Which of the films with (001) faces has the ionisation energy we want?

The question is which of 12 films with (001) faces has an ionisation energy of 3.56 eV, to within 0.10 eV. To answer it, we calculate the ionisation energy candidate by candidate, using LDA in GPAW 26.7.0. A different method, r2SCAN, was used earlier to relax the crystal structures. Here is the band gap for each candidate, as found in earlier calculations:

<table>
<tr><th>candidate</th><th>crystal structure</th><th>film</th><th>band gap (eV)</th></tr>
<tr><td>Cs2Se(001)</td><td>Pnma</td><td>10.7 Å</td><td>1.5</td></tr>
<tr><td>KHgSe(001)</td><td>C2/m</td><td>21.7 Å</td><td>0.7</td></tr>
<tr><td>MgHf2O5(001)</td><td>Cmcm</td><td>10.4 Å</td><td>3.6</td></tr>
<tr><td>Pb2TeSe(001)</td><td>C2/m</td><td>7.3 Å</td><td>0.3</td></tr>
<tr><td>SnO2(001)</td><td>Fd-3m</td><td>8.9 Å</td><td>1.1</td></tr>
<tr><td>CdCl2(001)</td><td>Pnnm</td><td>5.8 Å</td><td>2.3</td></tr>
<tr><td>PbS(001)</td><td>rock salt</td><td>14.8 Å</td><td>0.7</td></tr>
<tr><td>AgCl(001)</td><td>rock salt</td><td>22.2 Å</td><td>0.7</td></tr>
<tr><td>Li2SO4(001)</td><td>P2_1/c</td><td>7.9 Å</td><td>5.8</td></tr>
<tr><td>GaAs(001)</td><td>Pa-3</td><td>10.6 Å</td><td>0.6</td></tr>
<tr><td>Si3Sn(001)</td><td>Cmcm</td><td>6.0 Å, H-capped</td><td>1.4</td></tr>
<tr><td>CsClO4(001)</td><td>F-43m</td><td>4.0 Å</td><td>5.5</td></tr>
</table>

For films with (001) faces, a larger band gap mostly goes with a higher ionisation energy, as earlier results show. That helps us decide which candidate to try.

We start with CsClO4(001). Its ionisation energy comes out as 7.10 eV. That is too high, so next we try a crystal with a smaller band gap: KHgSe(001), whose band gap is 0.7 eV. It gives 3.56 eV. So this is the crystal we were looking for, and the search stops here after two runs.